Workflow record: minimum direct gap of Y2GaInS6 (P-6m2) controlled by pressure

The aim was to find the pressure at which the minimum direct gap of Y2GaInS6 (P-6m2) reached 0.92 eV, within 0.01 eV. Calculations with r2SCAN in VASP were used to answer this. The workflow allowed runs at 0, 1.5, 3, 4.5 and 6 GPa and at no other settings.

At 3 GPa, the first run gave 0.87 eV.

Being too low, the first result alone did not indicate which way to move. A second run at 4.5 GPa gave 0.92 eV. This value was accepted as within the tolerance, which ended the search.